Calculations with r2SCAN+D3(BJ) in the unnamed plane-wave code determine at which pressure the lattice parameter a of Li4MgZnSiGeO8 (Pm) reaches 4.88 Å within 0.01 Å. Computations were restricted to 0, 1.5, 3, 4.5 and 6 GPa.

Starting at 0 GPa, the result is 4.93 Å. The value so far is too high. Since pressure usually shortens the lattice parameters, the next setting is 3 GPa, which gives 4.87 Å. The result matches the target of 4.88 Å within tolerance, and no further runs are needed. By interpolation, the value would be exactly 4.88 Å at about 2.50 GPa.